Selection from crystals of space group I4mm that contain tin by shear modulus

The search covers 9 crystals of space group I4mm that contain tin, with the aim of finding a shear modulus of 16.3 GPa (tolerance 2.0 GPa). Candidates were calculated one after another with MACE-MPA-0 in MACE 0.3.16.

The candidates and their formation energies, as obtained in earlier calculations, are as follows.

| candidate | formation energy (eV/atom) |
|---|---|
| Ba3HfSnO7 | -2.903 |
| LaInRh2Sn | -0.611 |
| NiCuSn | -0.039 |
| Ca4SnAs | -0.730 |
| TiSnPb2O6 | -1.986 |
| Cu2AuPdSn2 | -0.180 |
| Sr3HfSnO7 | -2.936 |
| Cu2AgAuSn2 | -0.021 |
| CuSnO2 | -1.031 |

For crystals of space group I4mm that contain tin, earlier results indicate that the shear modulus tends to be lower when the formation energy is higher. This was used to select the next candidate.

First, NiCuSn was calculated. The result is 35.0 GPa. The result is too high. The next candidate, Cu2AgAuSn2, has a higher formation energy (-0.021 eV/atom) and gives 17.4 GPa. The result matches the target of 16.3 GPa within the tolerance, so this is the crystal sought.